### Which of the crystals of three elements meets a target density

We look for the crystal among 10 crystals of three elements whose density is 3.296 g/cm³, within 0.200 g/cm³, and calculate the density of one candidate at a time with PET-OMat-S in UPET 0.3.1. The known mean atomic mass of the candidates is collected in the following table.

| candidate | structure | mean atomic mass (u) |
|---|---|---|
| Rb3BrCl2 | P-3m1 | 68 |
| Fe5SnB2 | I4/mcm | 52 |
| Mg2In3Ag3 | P-6m2 | 90 |
| SrTiGa4 | P6/mmm | 69 |
| Ga2SnTe | I-42d | 96 |
| AlPtMo6 | Pm-3 | 100 |
| Cu5Br2Cl3 | Immm | 58 |
| NbMnB2 | Amm2 | 42 |
| AlAsO4 | P3_121 | 28 |
| TaTeO | Cmmm | 108 |

Earlier results for crystals of three elements show that those with a higher mean atomic mass mostly have a higher density, and this guides the choice of the next candidate. We begin with Fe5SnB2 and obtain 7.629 g/cm³. Since the value is too high, the search moves to AlAsO4, whose mean atomic mass is lower at 28 u. Its result is 3.147 g/cm³. With 3.147 g/cm³, AlAsO4 meets the target after two runs.